Selection among crystals of three elements by mean nearest-neighbour distance

We search 12 crystals of three elements for a mean nearest-neighbour distance of 2.52 Å, allowing a tolerance of 0.02 Å. Each candidate is treated individually with UPET 0.3.1 at the PET-OMat-S level.

The following table gives the known mean atomic mass for all candidates.

| candidate | structure | mean atomic mass (u) |
|---|---|---|
| CaLiN | Pnma | 20.3 |
| Co2IrRu | C2/m | 102.8 |
| GaB3P4 | P-43m | 28.3 |
| ZrTaSi4 | F222 | 64.1 |
| Si3Pb3P8 | P-6 | 68.1 |
| SiCO4 | I4_1md | 17.3 |
| BeCu2S2 | I4/mmm | 40.0 |
| Co2NiPt | P4/mmm | 92.9 |
| Co6PdRu | Pmm2 | 70.1 |
| GaAl3As4 | I-42m | 56.3 |
| HfAlC2 | P-6m2 | 57.4 |
| Mo6As5P | P-62m | 81.8 |

As earlier results for crystals of three elements show, candidates whose mean atomic mass is higher usually have a mean nearest-neighbour distance that is larger as well. The search is steered by this trend.

The first candidate is SiCO4, with a calculated mean nearest-neighbour distance of 1.42 Å.

The result being too low, the search proceeds to Co2IrRu, whose mean atomic mass of 102.8 u is higher. It returns 2.58 Å.

A linear estimate places the target at a mean atomic mass of about 98.4 u. Among the candidates still available, Co2NiPt (92.9 u) lies nearest and returns 2.56 Å.

Drawing a straight line through the last two points, the target corresponds to a mean atomic mass near 73.1 u. Of those left, Co6PdRu is closest at 70.1 u, and its result is 2.48 Å.

A straight line through the last two results places the target at a mean atomic mass of about 81.5 u. Among the remaining candidates, Mo6As5P (81.8 u) comes closest and gives 2.52 Å.

This identifies the crystal sought, and no further candidates need to be examined.